Matching a set effective electron mass within a group of crystals of four elements

The search looks among 13 crystals of four elements for one with an effective electron mass of 0.36 mₑ, within 0.02 mₑ. Each candidate is calculated in turn with PBE in FLEUR. All structures were first relaxed with PBEsol. The values were then calculated on these structures.

The following table shows the minimum direct gap for each candidate, taken from earlier calculations.

```
candidate   structure  minimum direct gap (eV)
Mg2ZnCdS4        R-3m                    1.550
YGa2InO6        P-3m1                    2.284
ScAl2BiO6       P-3m1                    2.516
NaSrIn3P4       P-43m                    0.415
LaLuAl2O6         R32                    5.007
BaAuTeF        P4/nmm                    0.681
SrSn2PbO6      P4/mmm                    2.369
Y2ScGaN4         P4mm                    0.366
MgZnH2F2         Cmmm                    1.080
HfSnPb2O6      P4/mmm                    2.528
K2AgSbCl6       Fm-3m                    2.342
Sr2H2BrCl        P4mm                    3.837
Cs2LiGaCl6       R-3m                    3.160
```

Among crystals of four elements, a larger minimum direct gap mostly goes with a larger effective electron mass, according to earlier results. The search made use of this.

MgZnH2F2 is calculated first. Its effective electron mass comes out as 0.44 mₑ.

This exceeds the target. NaSrIn3P4 is chosen next, since its minimum direct gap of 0.415 eV is smaller. The result is 0.06 mₑ.

A linear estimate from the last two results gives a minimum direct gap of about 0.940 eV. The closest remaining crystal is BaAuTeF, at 0.681 eV. Its result is 0.35 mₑ.

The crystal meets the condition. The search took three runs.